### Among crystals of space group P-6m2 that contain chlorine, one crystal with the wanted density of states near the Fermi level

One at a time, 13 crystals of space group P-6m2 that contain chlorine are examined with LDA in FLEUR to find a crystal whose density of states near the Fermi level comes to 0.66 states/eV per atom, within 0.01 states/eV per atom. The crystal structures used here had previously been relaxed with PBE+D3(BJ). The table below gives the known mean atomic mass of every candidate.

```
candidate,mean atomic mass (u)
TaAsCl,97
VInP2Cl2,50
BiSbAs2Cl2,92
WMoN2Cl2,63
ScNbP2Cl2,45
VWAs2Cl2,76
TaBi2SbCl2,132
TaWAs2Cl2,98
WPCl,83
NbFeAs2Cl2,62
WMoP2Cl2,69
LiNbNCl,37
TaBiAs2Cl2,102
```

Among crystals of space group P-6m2 that contain chlorine, previous calculations indicate that a higher mean atomic mass usually goes with a lower density of states near the Fermi level. This trend informs which candidate to examine next.

For VInP2Cl2, the first crystal examined, the result is 0.73 states/eV per atom. Too high, then. Moving to a higher mean atomic mass leads to WMoP2Cl2 (69 u), for which the calculation returns 0.69 states/eV per atom. A linear estimate from the last two results gives a mean atomic mass of about 83 u. WPCl is nearest among those left. Its mean atomic mass is 83 u, and it gives 0.66 states/eV per atom. The result identifies this crystal as the one sought, which concludes the search.